This search aims to find the biaxial strain in the (110) plane at which CuPN2 (I-42d) attains a density of 5.36 g/cm³, to within 0.01 g/cm³, using r2SCAN calculations in the unnamed plane-wave code. Only the settings -2.4, -1.6, -0.8 and 0 % were available for the calculations, and any answer must be drawn from them.

At 0 %, the initial run gives 5.32 g/cm³.
The value so far was too low. Because stretching a crystal usually lowers its density, the next run used -1.6 %, which gave 5.42 g/cm³.
The straight line through the two latest points crosses the target at about -0.64 %, and the nearest available setting, -0.8 %, yields 5.37 g/cm³.
That is close enough to the target of 5.36 g/cm³, and the search is complete after three runs.